### Picking a crystal by its mean nearest-neighbour distance: a look at crystals of three elements

The search is for one of 15 crystals of three elements with a mean nearest-neighbour distance of 2.45 Å, give or take 0.04 Å. Each candidate is calculated in turn with PET-OMAD-S in UPET 0.3.1.

Here is the known mean atomic mass for each candidate:

```json
[
  {"candidate": "In2Cu3Ag", "structure": "Amm2", "mean atomic mass (u)": 88.0},
  {"candidate": "MgZn3O4", "structure": "I-42m", "mean atomic mass (u)": 35.6},
  {"candidate": "NiSi3P4", "structure": "I-42m", "mean atomic mass (u)": 33.4},
  {"candidate": "Ti3NbC4", "structure": "Pmmm", "mean atomic mass (u)": 35.6},
  {"candidate": "Zr5HfC6", "structure": "C2/m", "mean atomic mass (u)": 58.9},
  {"candidate": "LaMgTl", "structure": "P-62m", "mean atomic mass (u)": 122.5},
  {"candidate": "BeGeAs2", "structure": "P3m1", "mean atomic mass (u)": 57.9},
  {"candidate": "Al2SbAs", "structure": "P4/mmm", "mean atomic mass (u)": 62.7},
  {"candidate": "In2Pt8As", "structure": "P4/mmm", "mean atomic mass (u)": 169.6},
  {"candidate": "MgHgTe2", "structure": "P3m1", "mean atomic mass (u)": 120.0},
  {"candidate": "TaFeSb", "structure": "half-Heusler", "mean atomic mass (u)": 119.5},
  {"candidate": "Ba3GeSe4", "structure": "P4/mmm", "mean atomic mass (u)": 100.1},
  {"candidate": "GaAgO2", "structure": "P6_3/mmc", "mean atomic mass (u)": 52.4},
  {"candidate": "HfTiO4", "structure": "P-4m2", "mean atomic mass (u)": 48.4},
  {"candidate": "Si2GeSn", "structure": "Pmma", "mean atomic mass (u)": 61.9}
]
```

Earlier results for crystals of three elements offer a useful guide: those with a higher mean atomic mass mostly have a larger mean nearest-neighbour distance as well.

First up is Ti3NbC4, and its mean nearest-neighbour distance is 2.15 Å.

The value lies below the target. A crystal with a higher mean atomic mass should help, so Al2SbAs (62.7 u) is next, giving 2.74 Å.

Drawing a straight line through the last two points suggests a mean atomic mass of roughly 49.4 u. The nearest remaining candidate is HfTiO4 (48.4 u), which gives 1.97 Å.

The last two results, joined by a straight line, reach the target at a mean atomic mass of about 57.3 u. Among the remaining crystals, BeGeAs2 is nearest with 57.9 u, giving 2.30 Å.

A linear estimate from the last two results points to a mean atomic mass near 62.2 u. Of those still untested, Si2GeSn is closest at 61.9 u, and it comes out at 2.45 Å.

That matches the target of 2.45 Å, so this crystal is the one the search was after.